The aim is a mean nearest-neighbour distance of 2.65 Å (tolerance 0.01 Å) for MnSe (rock salt), to be reached by adjusting the pressure. All runs are carried out with GPAW 26.7.0 at the PBE level. The available settings are restricted to 0, 2, 4 and 6 GPa.

The search is begun at 0 GPa, where 2.70 Å is found.

Because pressure usually brings the atoms closer together, a value that is too high indicates on which side the search should continue. Accordingly, 4 GPa is tried next, and 2.65 Å is obtained.

The target of 2.65 Å is thus reached within the tolerance, and the search ends here.